**Tuning the pressure to reach a chosen mean nearest-neighbour distance in LaIr3Si2 (P6/mmm)**

Here is the question. At which pressure does the mean nearest-neighbour distance of LaIr3Si2 (P6/mmm) reach 2.565 Å, within 0.001 Å? We answer it with r2SCAN calculations in the unnamed code. The catch is that runs exist for 0, 2.5, 5 and 7.5 GPa and for nothing in between.

The first run is at 2.5 GPa. It gives 2.575 Å. Right now we are too high. From physics, pressure usually brings the atoms closer together. So the next run should use 5 GPa. That run gives 2.565 Å. That result falls inside the tolerance. The search ends here, with two runs in total.